Calculations with PET-MAD-S 1.6 in UPET locate the strain along [110] under uniaxial stress at which the transverse strain of Ba3HfSn2O9 (P4/mmm) comes to 0.24 %, accepting a deviation of 0.02 %. We compute this quantity only at -1, -0.5, +0.5 and +1 %.

At −0.5 %, the calculation yields 0.12 %. So far the value is too low. The known trend that a crystal that is stretched in one direction usually shrinks across it points toward −1 %, and the run there produces 0.24 %. The result meets the tolerance, and no further runs are needed.